A search over films that contain indium for a target ionisation energy

Among 11 films that contain indium, which one has an ionisation energy close to 4.905 eV? We accept anything within 0.050 eV. Each run is a PBE+D3(BJ) calculation in CP2K. One point on the geometry. The structures come from an earlier relaxation with PBEsol. Here is the band gap of each candidate. We know these from earlier calculations.

```
candidate           crystal structure    film  band gap (eV)
Al2Ga2InSb5(11-20)                R3m   4.4 Å            1.2
GaInP2(110)                    Pmn2_1   3.6 Å            0.4
AlGaInAs3(11-20)                 P3m1   4.1 Å            1.7
In2AsN(11-20)                    P3m1   3.9 Å            1.4
Al2InP3(010)                     Imm2  11.9 Å            1.1
InCuSe2(11-20)                   P3m1   6.1 Å            0.6
Ga2InAs2P(11-20)                 P3m1   8.1 Å            1.1
Al2GaInO6(10-10)                P-3m1   8.2 Å            1.7
Al2GaInN4(010)                     Cm   4.8 Å            1.1
In5Sb2As3(11-20)                  R3m   4.4 Å            1.3
In2Si2O7(110)                    C2/m  15.6 Å            2.3
```

Here is a rule of thumb for films that contain indium. When the band gap is larger, the ionisation energy is mostly higher, too. Earlier results support this, and we use it to choose.

First up is In2AsN(11-20), which gives 5.085 eV. Above target. We go to Al2Ga2InSb5(11-20), with its smaller band gap of 1.2 eV, and get 4.933 eV. That result falls inside the tolerance. The search ends here with this crystal, after two runs.